**Screening crystals of two elements by effective electron mass**

Here the search runs over 9 crystals of two elements. The aim is an effective electron mass of 0.28 mₑ, within 0.02 mₑ, and each candidate is calculated separately with GLLB-SC in GPAW 26.7.0. The structures used here are not relaxed with the present method but had been relaxed earlier with PBEsol.

Previous calculations provide the band gap for all candidates. They are shown in the table that follows.

| candidate | structure | band gap (eV) |
|---|---|---|
| SnO2 | I4_1/amd | 3.9 |
| CaO | rock salt | 7.3 |
| As3N5 | Imm2 | 2.2 |
| ZnTe | zinc blende | 2.1 |
| BeTe | wurtzite | 3.3 |
| RbCl | CsCl type | 9.5 |
| Li2Te | antifluorite | 4.3 |
| InP | wurtzite | 1.6 |
| P3N5 | Imm2 | 4.9 |

Among crystals of two elements, a larger band gap has mostly gone together with a larger effective electron mass in earlier results, and the search makes use of this.

Starting with ZnTe, we find an effective electron mass of 0.11 mₑ. This is too low, so the next candidate should have a larger band gap: SnO2, with a band gap of 3.9 eV. It gives 0.28 mₑ. Since the result is within the tolerance, the search has found its crystal.